**Which share of Sn replaced by Ge gives Sn3N4 (P6_3/m) the wanted lattice parameter c**

I want to know at which share of Sn replaced by Ge the lattice parameter c of Sn3N4 (P6_3/m) reaches 3.1397 Å, within 0.0200 Å. I answer this with PBEsol calculations in the unnamed plane-wave code. The available runs cover 0, 16.7, 66.7, 83.3 and 100 % and nothing in between.

Starting at 66.7 %, I obtain 3.1899 Å.

Since the result is too high and one point gives no direction, I add a run at 100 %. It gives 3.0846 Å.

A straight line through the last two runs reaches the target at about 83 %. The nearest setting available is 83.3 %, which gives 3.1386 Å.

This lies close enough to the target of 3.1397 Å, and I stopped after three runs.